### Tuning the band gap of WSiGeO6 (P2) by biaxial strain in the (010) plane

The search concerns WSiGeO6 (P2) and asks which biaxial strain in the (010) plane brings its band gap to 2.811 eV, within 0.005 eV. The answer is obtained from rev-vdW-DF2 calculations in VASP. Calculations are available only at -1.6, -0.8, 0, +0.8 and +1.6 %.

Initially, a run is made at 0 %. It returns 2.789 eV. The value is too low, and one run alone does not indicate the direction of change. A second run at +1.6 % is therefore made, giving 2.821 eV. A straight line through the last two runs reaches the target at about +1.10 %. The nearest available setting lies at +0.8 %, where the result is 2.808 eV. This satisfies the tolerance. The search therefore ends, having required three runs in total.